### Determination of the pressure at which MgO (rock salt) attains a specified width of the top valence band

Calculations with PBEsol in the unnamed plane-wave code are carried out at several values of the pressure until the width of the top valence band of MgO (rock salt) lies within 0.02 eV of 1.87 eV. Runs can be performed only at -2, -1, 0, 1.8, 4.2, 9, 18, 30, 45 and 60 GPa.

The first calculation, at 0 GPa, yields 1.79 eV. The result lies below the target. To learn which way to go, a second calculation is made at -2 GPa, giving 1.76 eV.

A linear estimate from the last two results places the target near 5.3 GPa. The closest setting that can be used is 4.2 GPa, which yields 1.83 eV. From the last two runs, a linear estimate puts the target at about 7.7 GPa. At 9 GPa, the nearest setting to this, the result is 1.88 eV. This falls within the tolerance of the target, so the search ends.

The complete sequence of runs is tabulated below.

```
pressure (GPa)  top valence band width (eV)
0                                      1.79
-2                                     1.76
4.2                                    1.83
9                                      1.88
```